This search looks for the pressure that gives La2MgTiO6 (P2_1/c) a lattice parameter c of 9.529 Å, with a tolerance of 0.010 Å. All runs use PBE in Quantum ESPRESSO. Runs are available only at 0, 3, 6, 9 and 12 GPa.

The first run, at 12 GPa, gives 9.483 Å.

It is known that pressure usually shortens the lattice parameters. The value so far being too low, 9 GPa was chosen next and gave 9.529 Å.

This meets the target of 9.529 Å within the tolerance, and the search stops after two runs.